## Selection by maximum atomic spin moment among crystals that contain palladium

Calculations with PBE+U in VASP are used to identify, among 10 crystals that contain palladium, a crystal with a maximum atomic spin moment of 3.81 μB, within 0.10 μB. Candidates are taken one at a time. Earlier calculations give the following values of volume per atom for the candidates.

\begin{tabular}{lrr}
\hline
candidate & structure & volume per atom (Å³) \\
\hline
Eu3Cd8Pd4 & Fm-3m & 22.8 \\
Fe3PdF8 & P1 & 12.1 \\
Co5PdO8 & R-3m & 10.7 \\
Gd2In16Pd4Pt3 & Cmmm & 22.6 \\
EuPd3P & P4/nmm & 18.8 \\
MnPdP2O7 & C2/c & 14.2 \\
EuZnPd & Pnma & 22.2 \\
Eu3Ag2Pd4Sb5 & Pmmn & 24.0 \\
Na2Fe3PdO6 & R-3m & 14.9 \\
Gd3Pd4Si4 & Immm & 18.4 \\
\hline
\end{tabular}

Among crystals that contain palladium, earlier calculations indicate that those with a larger volume per atom generally also have a larger maximum atomic spin moment, and the selection was made on this basis.

The first calculation, for Eu3Ag2Pd4Sb5, yields a maximum atomic spin moment of 6.74 μB. To lower the result, a candidate with a smaller volume per atom is selected: Na2Fe3PdO6 (14.9 Å³), giving 3.73 μB. This crystal is therefore the one sought.